# A search of crystals of three elements for a given mean nearest-neighbour distance

Out of 10 crystals of three elements we seek one whose mean nearest-neighbour distance is 2.617 Å to within 0.040 Å, computing the mean nearest-neighbour distance for one candidate at a time with PBEsol in VASP.

The following table lists the candidates with their mean atomic mass, which is known beforehand.

| candidate | structure | mean atomic mass (u) |
|---|---|---|
| CrWSe6 | P4/mmm | 89 |
| Ge3Te2Se | I4/mmm | 92 |
| MgTiO3 | P4mm | 24 |
| ZnInAs | half-Heusler | 85 |
| Al7BN8 | P3m1 | 19 |
| K2SnBr6 | P2_1/c | 75 |
| Zn3HgTe4 | R3m | 113 |
| AlCu2Ag | Imm2 | 65 |
| Mg3GaAs | Pm-3m | 44 |
| CuAg6Pt7 | Amm2 | 148 |

The choice of candidates is guided by a trend seen in earlier results for crystals of three elements: where the mean atomic mass is higher, the mean nearest-neighbour distance is mostly larger as well.

1. The first candidate is CuAg6Pt7, with a mean nearest-neighbour distance of 2.736 Å.
2. The result lies above the target, which points to a lower mean atomic mass. The next candidate is Zn3HgTe4, with 113 u, and it gives 2.649 Å.

Zn3HgTe4 meets the target of 2.617 Å with 2.649 Å, after two runs.